The aim is to find the pressure that brings the minimum direct gap of Ga3InO6 (Cm) to 3.555 eV, within 0.009 eV. Each run is an HSE06@PBE calculation in GPAW 26.7.0. Structural relaxation was done beforehand, with PBEsol. For reference, the available settings are 0, 1.5, 3, 4.5 and 6 GPa, and no others.

A first run is made at 4.5 GPa. The result is 3.610 eV. This is too high. One run does not show which way to go, so a second run is made at 3 GPa. It gives 3.555 eV. With this, the target of 3.555 eV is reached within the tolerance, and no further runs are needed.